Which share of O replaced by F gives Mg4ZnO5 (C2/m) a maximum gap near the Fermi level of 1.8 eV, within 0.1 eV? We answer this with PBEsol calculations in VASP. We treat the settings as a discrete list: 0, 6.67, 10 and 20 %. A run at any value outside this list is not possible.

A first calculation at 0 % gives 3.4 eV. Our first choice is the setting at one end of the range, and the result is too high. Only one side is left to search. We continue with 6.67 %, which gives 2.9 eV.

A linear estimate from the last two runs points to about 21.3 %. We run at 20 %, the closest setting we have, and get 1.8 eV. This result meets the target within the tolerance, and the search ends.

For reference, the table sets out all the runs so far, from first to last.

```
share replaced (%)	max. gap near the Fermi level (eV)
0	3.4
6.67	2.9
20	1.8
```